We have 15 crystals of four elements and want one with a band gap of 1.43 eV, allowing 0.20 eV. Calculations with PBEsol0 in VASP are made for one candidate at a time. Before these calculations, the structures were relaxed with a different method, PBE. Before any calculation, we already know the mean atomic mass of each candidate, as listed below.

| candidate | mean atomic mass (u) |
|---|---|
| Li2TaNbO6 (R3) | 38.4 |
| Li2TaNbSe6 (R3) | 76.2 |
| LuGaAg2O4 (P1) | 65.6 |
| Sn4PbTe4S (R3m) | 122.5 |
| Ga3InAs3N (Pmm2) | 70.3 |
| GeSn4Te4S (R3m) | 109.0 |
| SrTi2PbO6 (P4mm) | 48.7 |
| AlIn2Cu3O6 (C2/m) | 45.3 |
| AlIn3Sb2As2 (Cm) | 95.6 |
| Mg2HfSiO6 (R3) | 35.1 |
| Ba2TiSnO6 (P4/mmm) | 53.7 |
| SiGe2SnO8 (P-1) | 35.0 |
| Li2TaNbS6 (R3) | 48.0 |
| GaInCu2S4 (I-4) | 55.0 |
| YScAlN3 (I4mm) | 33.8 |

For crystals of four elements, earlier results suggest that mean atomic mass and band gap mostly move in opposite directions. A candidate with a higher mean atomic mass is therefore likely to have a smaller band gap, and we choose accordingly.

Our first candidate, GeSn4Te4S, has a band gap of 0.85 eV. This is too low, so we turn to a crystal with a lower mean atomic mass: AlIn3Sb2As2, whose mean atomic mass is 95.6 u. It gives 0.58 eV. Here the rule of thumb fails: the result for AlIn3Sb2As2 moved away from the target. The mean atomic mass alone does not fix the outcome, and we keep searching. Since we are below the target, we choose a crystal with a lower mean atomic mass. Li2TaNbSe6, at 76.2 u, gives 1.44 eV. That is close enough to the target of 1.43 eV, so this crystal is our answer.